**Reaching a target density in CdTe (zinc blende) by adjusting the biaxial strain in the (001) plane**

Which biaxial strain in the (001) plane gives CdTe (zinc blende) a density of 5.545 g/cm³, within 0.005 g/cm³? Calculations with r2SCAN, carried out in VASP, settle this. No settings other than 0, +1.2, +2.4 and +3.6 % can be run.

Starting at 0 %, the calculation returns 5.652 g/cm³. Because stretching a crystal usually lowers its density, the search can respond to a value that is too high in a definite way. It continues with +1.2 %. That run gives 5.611 g/cm³. A linear estimate based on the two most recent runs gives about +3.1 %. The nearest setting available is +3.6 %, and the result there is 5.546 g/cm³. The target of 5.545 g/cm³ is thus met within the tolerance. The search ends after three runs.